For In7Cu2Ag2Au (P2), the aim is to locate the pressure at which the lattice parameter b equals 9.2366 Å within 0.0080 Å. The runs below were done with PET-OMAD-S in UPET 0.3.1. For this question the available runs cover 0, 2, 4 and 6 GPa only.

A first calculation at 2 GPa returns 9.2877 Å. The value so far is too high, and since pressure usually shortens the lattice parameters, the next setting to try is 6 GPa, which gives 9.1820 Å. By a linear estimate from the last two runs, the target should lie near 3.9 GPa. Using the closest available setting, 4 GPa, gives 9.2325 Å. This result lies within the tolerance, and the search ends.